# A search of crystals that contain sodium for a chosen band gap

The aim is to identify, among 10 crystals that contain sodium, a crystal with a band gap of 4.351 eV within 0.080 eV, calculating the band gap of one candidate after another with rSCAN in GPAW. Before these calculations, each structure was relaxed with PBEsol. The following table lists the candidates with the mean atomic mass of each, taken as known.

| candidate | structure | mean atomic mass (u) |
|---|---|---|
| Na2HCl | P4/mmm | 20.61 |
| Na4H3Cl | Pm-3m | 16.30 |
| NaH | rock salt | 12.00 |
| Na2Be3S4 | P-6m2 | 22.36 |
| NaYSe2 | R-3m | 67.46 |
| Na2GeTeO6 | R3 | 34.22 |
| CsNaPb2I6 | P4/mmm | 133.17 |
| NaLiSi4N6 | Cm | 18.86 |
| Na3BS3 | C2/c | 25.14 |
| Na4SiGeO6 | Cm | 24.06 |

The choice is guided by earlier results for crystals that contain sodium, in which the band gap mostly falls as the mean atomic mass rises.

The crystal CsNaPb2I6 comes first, and its band gap turns out to be 1.512 eV. That is too low, so a crystal with a lower mean atomic mass is chosen next: Na2GeTeO6, whose mean atomic mass is 34.22 u. It gives 3.555 eV. To bring the result up, a crystal with a lower mean atomic mass is needed, and NaH, with a mean atomic mass of 12.00 u, gives 4.320 eV. This result lies within the tolerance, and the crystal is the one sought.